Using VASP 6.6.1 with PBEsol, we go through 12 crystals that contain scandium, one at a time, to find a band gap of 0.9 eV within 0.2 eV. Earlier calculations give the mean nearest-neighbour distance of each candidate, listed below.

```
candidate   structure  mean nearest-neighbour distance (Å)
ScAlAu2       Heusler                                 2.82
ScAl2InN4        P2/m                                 2.11
CaScGaC2        P-4m2                                 2.37
ScGa2InN4        R-3m                                 2.18
ScAl2BN4         P3m1                                 1.79
YSc2Ga3N6        C2/m                                 2.08
ScSe        NiAs type                                 2.72
La2ScInO6          R3                                 2.15
ScHO2          Pmn2_1                                 1.42
Sc3InN4        P4/mmm                                 2.23
Sc2Ga2As3N     I4/mmm                                 2.34
Sc4ZrHfO10       Amm2                                 2.04
```

For crystals that contain scandium, earlier results suggest a simple guide: a larger mean nearest-neighbour distance usually comes with a smaller band gap.

We start with Sc2Ga2As3N, whose band gap comes out as 0.0 eV. We need to go up, so we try a smaller mean nearest-neighbour distance: La2ScInO6 at 2.15 Å, which gives 4.1 eV. A straight line through the last two results puts the target at a mean nearest-neighbour distance of about 2.30 Å. Of the crystals left, Sc3InN4 comes nearest, at 2.23 Å, and gives 0.2 eV. Too low. We move to ScGa2InN4, whose mean nearest-neighbour distance is smaller at 2.18 Å, and get 1.3 eV. After four runs, the search ends without a match. Judging by the results so far and the rule that guided the search, the crystal we want should have a mean nearest-neighbour distance between 2.18 Å and 2.23 Å, but none of the untried candidates falls in that range. The closest result came from ScGa2InN4, at 1.3 eV.